The strain along [111] under uniaxial stress required for a given mean nearest-neighbour distance of Si (diamond)

The aim is to establish the strain along [111] under uniaxial stress for which the mean nearest-neighbour distance of Si (diamond) lies within 0.0020 Å of 2.3673 Å. To this end, runs at several settings were made with PBE in CP2K 2026.2. It should be understood that results can be obtained solely at -3, -2, -1 and 0 %.

The initial run is made at -3 %. It gives 2.3260 Å.

The value obtained so far is too low. Since stretching a crystal usually moves its atoms apart, the next run is made at -2 %, which gives 2.3391 Å.

A linear estimate from the last two results places the target near +0.2 %. The run is therefore made at 0 %, the closest setting available, and yields 2.3673 Å.

The result is thus close enough to the target, and the search is complete after three runs.

A complete list of the runs, arranged in the order in which they were made, is given below.

| strain (%) | mean nearest-neighbour distance (Å) |
|---|---|
| -3 | 2.3260 |
| -2 | 2.3391 |
| 0 | 2.3673 |